# Biaxial strain in the (001) plane required for a target strain normal to the plane of InAgAsCl (I2_12_12_1)

The biaxial strain in the (001) plane is sought at which InAgAsCl (I2_12_12_1) has a strain normal to the plane of 1.744 % within 0.300 %. Each run is an optB88-vdW calculation in CP2K 2026.2. Runs can be performed at -2, -1, +1 and +2 % and at no other setting.

A first run at +1 % yields -1.595 %. So far the value is too low, and a crystal that is stretched in a plane usually gets thinner across it. This points to -1 %, which gives 1.620 %. This meets the target within the tolerance, and no further runs are needed.